We look for a crystal among 8 crystals of space group P1 with a lattice parameter a of 5.3602 Å, to within 0.0400 Å. Each run covers one candidate, with optB88-vdW in CP2K 2026.2. Each candidate's mean atomic mass is known beforehand:

```
candidate,mean atomic mass (u)
Y2Al2GaInN6,41.70
ZnCdSn2As2P2,78.38
ZrHfBr7Cl,86.45
ZrHfBr3Cl5,68.67
Ga5SbAsP3,63.82
Mg3ZnSi4N8,22.67
Ga5Sb2AsP2,72.90
TaNbW2S8,74.83
```

Earlier results for crystals of space group P1 show that those with a higher mean atomic mass mostly have a larger lattice parameter a. This guides the choice.

Run 1, TaNbW2S8: 6.3660 Å. Since the value is too high, we pick Y2Al2GaInN6, whose mean atomic mass is lower at 41.70 u. The result is 5.3665 Å. This crystal fits the target within tolerance, so the search stops here.